**Matching a wanted density within crystals that contain aluminium**

Among 10 crystals that contain aluminium, I looked for one with a density of 4.869 g/cm³, within 0.080 g/cm³. I calculated the density with LDA in VASP, one candidate at a time. Each candidate is listed below with its mean atomic mass, known in advance.

\begin{tabular}{lr}
\hline
candidate & mean atomic mass (u) \\
\hline
YAl3N4 (Pmmm) & 28.23 \\
NbAlPb2O6 (Pmm2) & 63.03 \\
AlGa3Sb4 (Pmm2) & 90.40 \\
GaAlN2 (Pmc2\_1) & 31.18 \\
Y2AlGa2InN6 (P1) & 45.26 \\
YAlO3 (P6\_3/mmc) & 32.78 \\
AlB5PN5 (P3m1) & 15.17 \\
Ti2TaAl3 (P4/mmm) & 59.60 \\
AlIn4BBi4P2 (C222) & 116.24 \\
KHf2AlO6 (Amm2) & 51.91 \\
\hline
\end{tabular}

Earlier results show that, among crystals that contain aluminium, a higher mean atomic mass mostly goes with a higher density. This guided which candidate I tried next. First I calculated AlB5PN5 and got 2.585 g/cm³. The result was below the target, so the next run was Ti2TaAl3, with its higher mean atomic mass of 59.60 u. It gave 6.352 g/cm³. From a linear estimate through the last two results, the target lies near a mean atomic mass of 42.11 u. The closest remaining candidate is Y2AlGa2InN6, at 45.26 u. It gave 5.649 g/cm³. Following a straight line through the last two results leads to a mean atomic mass of about 29.35 u. I ran YAl3N4, the nearest remaining candidate at 28.23 u, and obtained 4.769 g/cm³. A linear estimate from the last two results points to a mean atomic mass of about 30.17 u. Among those left, GaAlN2 with 31.18 u comes closest, and its result was 4.846 g/cm³. Since this result is within the tolerance, I stopped here. This is the crystal the search was for.